### Tuning the band gap of Cd6SeS5 (Cm) by biaxial strain in the (001) plane

I searched for the biaxial strain in the (001) plane that gave Cd6SeS5 (Cm) a band gap of 0.914 eV within 0.001 eV, calculating each setting with PBEsol in VASP. I was limited to runs at 0, +1, +2 and +3 %, so no intermediate settings were tried.

My first run was at 0 %. It gave 0.917 eV.

The result from the first run, made at an end setting, was too high. Because no setting existed past that end, the search could only continue in one direction, and +2 % gave 0.855 eV.

The target was bracketed by the runs at 0 % and +2 %. A run at +1 %, between those, gave 0.914 eV.

That matched the target of 0.914 eV within the tolerance, so I stopped.